In this example, the question is at which strain along [11-20] under uniaxial stress the transverse strain of CaCd2P2 (P-3m1) reaches 0.255 %, within 0.050 %. To answer it, we run calculations with MACE-MPA-0 in MACE. You cannot pick any value you like here. Runs are possible at -1.6, -0.8, +0.8 and +1.6 %, and at no other settings.

To begin, a run at +1.6 % yields -0.470 %.
So far the value is too low. Since a crystal that is stretched in one direction usually shrinks across it, the next setting should lie on the side this points to, so we try -0.8 %. It gives 0.242 %.
That is within the tolerance of the target, so the search is finished.